**A target density of states near the Fermi level among films that contain lanthanum**

Which of 11 films that contain lanthanum has a density of states near the Fermi level of 0.51 states/eV per atom, within 0.04 states/eV per atom? We calculated the density of states near the Fermi level one candidate at a time with PBE in Quantum ESPRESSO. From earlier calculations, the candidates have the following values of mean nearest-neighbour distance.

| candidate | crystal structure | film | mean nearest-neighbour distance (Å) |
|---|---|---|---|
| LaCuAg(11-20) | P-6m2 | 6.9 Å | 2.786 |
| LaNiBN(001) | P4/nmm | 7.5 Å | 1.926 |
| La2Sb(100) | I4/mmm | 7.0 Å | 3.310 |
| La9InSn2(111) | – | 9 Å, Sn at the surface | 3.432 |
| LaRh2As2(100) | P4/nmm | 8.7 Å | 2.577 |
| SrLaBi(100) | I4/mmm | 7.3 Å | 3.399 |
| LaIrSi3(100) | I4mm | 4.3 Å | 2.543 |
| LaAu2Si2(100) | I4/mmm | 6.6 Å | 2.634 |
| LaGa2(10-11) | – | 9 Å, Ga at the surface | 2.751 |
| La2CuO4(100) | I4/mmm | 4.0 Å | 2.118 |
| LaIr2Si2(100) | I4/mmm | 8.3 Å | 2.512 |

In earlier results for films that contain lanthanum, the density of states near the Fermi level was mostly higher where the mean nearest-neighbour distance was larger. The search uses this as a guide. The search began with LaIr2Si2(100), with a result of 0.43 states/eV per atom. As this falls short of the target, we moved to LaRh2As2(100), a crystal with a larger mean nearest-neighbour distance (2.577 Å), which gives 0.53 states/eV per atom. With this the target of 0.51 states/eV per atom is met within the tolerance, and this crystal is the answer.